The band gap of YScIn2N4 (Pmm2) was to be brought to 1.321 eV, within 0.005 eV, by choosing the strain along [100] under uniaxial stress. Each run used PBE in Quantum ESPRESSO. Runs were possible only at -0.8, 0, +0.8 and +1.6 %.

A first calculation at +1.6 % returned 1.225 eV. The search opened at an extreme setting. The value there was under the target, so the next run moved inward to 0 %, which yielded 1.306 eV. The last step went the right way but not far enough, so the next run was at -0.8 %. It gave 1.332 eV. No available setting satisfied the tolerance. The two neighbouring runs, -0.8 % and 0 %, enclosed 1.321 eV between them. The nearer result belonged to -0.8 % (1.332 eV), and linear interpolation indicated about -0.46 %.